Question: at which biaxial strain in the (100) plane does the in-plane stress of TiTa (P4/nmm) reach 4.51 GPa, within 0.50 GPa? Answered by calculations with SCAN in VASP. Restriction: the setting is limited to -3, -1.5, +1.5 and +3 %.

Starting at -1.5 %: -2.36 GPa. The value is too low. Given that more stretching needs more tensile stress, the appropriate next setting is +1.5 %. The run with +1.5 % gives 2.50 GPa. The last two runs, joined by a straight line, put the target near +2.7 %. Run at +3 %, the closest available: 4.75 GPa. The result lies within the tolerance around the target 4.51 GPa. The search stops after three runs.